A target ionisation energy among single layers

One candidate at a time, the ionisation energy of 9 single layers is calculated with LDA in GPAW until one comes to 6.0 eV within 0.1 eV. All structures were relaxed with r2SCAN+rVV10 before these calculations.

The band gap of each candidate, from earlier calculations, is listed below.

| candidate | band gap (eV) |
|---|---|
| HfSnO3 | 3.414 |
| GeO | 2.010 |
| SnPHO3 | 4.015 |
| PtSnSe4 | 0.798 |
| PbO | 2.641 |
| BN | 4.509 |
| GeSnSb4Te8 | 0.543 |
| SnO | 2.523 |
| CoSbS3 | 0.287 |

Earlier results for single layers show that those with a larger band gap mostly have a higher ionisation energy, which guides the choice.

The first candidate is SnO, with an ionisation energy of 5.7 eV. Too low, so the search moves to a larger band gap and takes HfSnO3, with 3.414 eV. The result is 5.7 eV. That is too low. The next candidate has a larger band gap: BN (4.509 eV), which gives 6.1 eV. This crystal is the one sought, and the search ends.